A target volume per atom for TaNbN2 (P-6m2): search over the biaxial strain in the (0001) plane

The biaxial strain in the (0001) plane is sought at which the volume per atom of TaNbN2 (P-6m2) reaches 10.9 Å³, within 0.1 Å³. This is answered by calculations with PET-MAD-S 1.6 in UPET 0.3.1. The runs are limited to -1.5, 0, +1.5 and +3 %.

A first run at 0 % gives 10.6 Å³. The present value is too low. The side to search is set by a known relation: stretching a crystal usually gives it more volume. Accordingly +1.5 % is used. It yields 10.9 Å³. The target of 10.9 Å³ is therefore reached within the tolerance. The search stops here.